ZrWS2 (Pmm2): finding the strain along [010] under uniaxial stress that gives the wanted volume per atom

The task: find the strain along [010] under uniaxial stress at which ZrWS2 (Pmm2) has a volume per atom of 15.96 Å³, within 0.01 Å³. We use PBE in VASP for each run. Only a fixed set of settings can be run: -3, -2, -1 and 0 %.

The first try is at 0 %, and it gives 16.06 Å³. The last value was too high. Since stretching a crystal usually gives it more volume, the right move is toward -2 %. The result there is 15.96 Å³. That falls within the tolerance. We are done after two runs.